Crystals of space group P4/mmm that contain germanium screened for a target transverse speed of sound

The goal is a transverse speed of sound of 2.06 km/s, within 0.08 km/s, and the candidates are 12 crystals of space group P4/mmm that contain germanium. Calculations with MACE-MPA-0 in MACE are done for one candidate at a time. Earlier calculations give the volume per atom of each candidate, as listed below.

<table>
<tr><th>candidate</th><th>volume per atom (Å³)</th></tr>
<tr><td>VWGe4</td><td>15.152</td></tr>
<tr><td>GeSnPb2Se4</td><td>27.929</td></tr>
<tr><td>TiRu2Ge</td><td>14.107</td></tr>
<tr><td>HfTaGe2</td><td>18.699</td></tr>
<tr><td>Al2Pt9Ge</td><td>15.214</td></tr>
<tr><td>BaSr2Ge3O9</td><td>11.823</td></tr>
<tr><td>BaSrGe2O6</td><td>12.006</td></tr>
<tr><td>GeSnS2</td><td>22.723</td></tr>
<tr><td>GeSnSeS</td><td>24.005</td></tr>
<tr><td>WMoSi2Ge2</td><td>14.536</td></tr>
<tr><td>NbWGe4</td><td>15.983</td></tr>
<tr><td>CoWSi2Ge2</td><td>13.583</td></tr>
</table>

Among crystals of space group P4/mmm that contain germanium, a larger volume per atom has mostly gone together with a lower transverse speed of sound in earlier results, and the search uses this to choose the next candidate.

The first candidate is CoWSi2Ge2, and its transverse speed of sound comes out at 3.16 km/s. That is too high. A candidate with a larger volume per atom is needed, so HfTaGe2 (18.699 Å³) comes next and gives 2.11 km/s. With this result, the search for a crystal near 2.06 km/s is complete.